To find out which strain along [100] under uniaxial stress brought the volume per atom of As2Te3 (C2/m) to 27.608 Å³ (within 0.020 Å³), I did a series of calculations in the unnamed code with PBE+D3(BJ). The calculations could only be run at -0.8, 0, +0.8 and +1.6 %.

Starting at 0 %, I got 27.451 Å³. The result so far was too low, and stretching a crystal usually gives it more volume. That pointed to +0.8 % as the next setting, which gave 27.602 Å³. Since that was close enough to 27.608 Å³, no further runs were needed.